## Searching films that contain gallium for a given surface energy

The question was which of 11 films that contain gallium has a surface energy of 1.270 J/m², within 0.060 J/m². I calculated the surface energy one candidate at a time with r2SCAN in the unnamed code.

Here is the mean nearest-neighbour distance for each candidate, taken from earlier calculations:

| candidate | crystal structure | film | mean nearest-neighbour distance (Å) |
|---|---|---|---|
| Sr2TaGaO6(100) | I4/m | 5.5 Å | 1.9841 |
| GaP(110) | zinc blende | 9.7 Å | 2.3373 |
| Ga3InSb2As2(11-20) | P3m1 | 8.6 Å | 2.5180 |
| Al2Ga3InSb6(010) | Cm | 19.7 Å | 2.6668 |
| AlGa2SbAs2(11-20) | P3m1 | 10.3 Å | 2.4728 |
| GaAg2BS4(100) | I-4 | 5.5 Å | 2.0936 |
| GaIn4Sb5(100) | I-4m2 | 7.0 Å | 2.7843 |
| Ti2GaPt2Sb(110) | I-42d | 6.4 Å | 2.5470 |
| Ga2O3(010) | Pbcn | 5.0 Å | 1.8734 |
| AlGaBi2(11-20) | P3m1 | 4.5 Å | 2.7079 |
| AlGa2N3(100) | Imm2 | 9.5 Å | 1.8670 |

Among films that contain gallium, a larger mean nearest-neighbour distance has mostly gone with a lower surface energy in earlier results. That steered which candidate I picked next. I started with AlGa2SbAs2(11-20), which gave 0.639 J/m². Too low, so I picked Sr2TaGaO6(100), whose mean nearest-neighbour distance of 1.9841 Å is smaller. Its result was 1.149 J/m². The last two results, joined by a straight line, point to a mean nearest-neighbour distance of about 1.8682 Å. Among those left, AlGa2N3(100) is closest with 1.8670 Å. Its result was 2.195 J/m². A linear estimate from the last two results gives a mean nearest-neighbour distance of about 1.9706 Å. The nearest candidate still left was Ga2O3(010) (1.8734 Å), which gave 1.624 J/m². The search has come to an end without a match. Going by the results so far and the rule that guided the search, the crystal we want should have a mean nearest-neighbour distance between 1.8734 Å and 1.9841 Å, but none of the untried candidates falls in that range. The closest I got was Sr2TaGaO6(100), at 1.149 J/m².